**Matching of a target band gap within a set of crystals of space group Cmm2**

Which of 11 crystals of space group Cmm2 has a band gap of 1.7 eV, to within 0.1 eV, is determined by calculating one candidate after another with HSE06@PBE in GPAW 26.7.0. The geometries were not relaxed in these calculations but had been optimized earlier with PBEsol.

The mean atomic mass of each candidate is already known and is listed in the following table.

| candidate | mean atomic mass (u) |
|---|---|
| Mg3HgSe2S2 | 61.95 |
| Ga2AsP | 61.34 |
| ZrSiSn2O8 | 40.39 |
| Ca2MgCdI2N2 | 62.34 |
| Ca2MgZnI2N2 | 56.46 |
| HfSiSn2O8 | 47.67 |
| In5B3N8 | 44.91 |
| ZnCd3Te2Se2 | 101.97 |
| Ga3In5N8 | 55.96 |
| ZnCd3Te2S2 | 90.24 |
| HfGe2SnO8 | 47.54 |

For crystals of space group Cmm2, a higher mean atomic mass has been found in earlier results to go mostly with a smaller band gap, and the selection was guided accordingly.

The search is started with ZrSiSn2O8, which gives 3.8 eV. This result is too high, so a crystal with a higher mean atomic mass is taken next: Ca2MgCdI2N2, with a mean atomic mass of 62.34 u. It gives 1.7 eV. This crystal is thus the one sought, and no further candidates were calculated. In total, two runs were made.